You wanted to know at which pressure SrZrAl2O6 (I-42m) has an effective electron mass of 1.283 mₑ, to within 0.005 mₑ. I ran PBEsol in Quantum ESPRESSO 7.5 at several settings to find out. Runs are possible at 0, 2.5, 5 and 10 GPa and at no setting in between.

I started at 2.5 GPa, which gave 1.250 mₑ. It came out too low. To find out which way to go, I ran 10 GPa as well and got 1.182 mₑ. Drawing a straight line through the last two results puts the target near -1.1 GPa, so I went to the closest setting, 0 GPa, and got 1.281 mₑ. That was close enough, so the search ended after three runs.